At which biaxial strain in the (001) plane does the Fermi velocity of TiTaN2 (P4/mmm) come to 7.95 ×10⁵ m/s, give or take 0.04 ×10⁵ m/s? We answer this with revPBE runs in GPAW. The available settings are limited to 0, +0.8, +1.6 and +2.4 %, and the answer must be sought among these.

Starting point +0.8 %, result 8.25 ×10⁵ m/s.
That is too high, and one run doesn't show which way to go, so we tried +1.6 % next. It gives 8.07 ×10⁵ m/s.
From a straight line through the two latest results, the target should be near +2.13 %. At +2.4 %, the closest option, the result is 7.87 ×10⁵ m/s.
Neither +1.6 % nor +2.4 % gets within the tolerance of the target, although 7.95 ×10⁵ m/s lies between their results and the two settings are neighbours. The nearer one is +2.4 %, with 7.87 ×10⁵ m/s. A straight line through both results crosses 7.95 ×10⁵ m/s at about +2.08 %.

All runs so far, in the order we ran them:

| strain (%) | mean Fermi velocity (×10⁵ m/s) |
|---|---|
| 0.8 | 8.25 |
| 1.6 | 8.07 |
| 2.4 | 7.87 |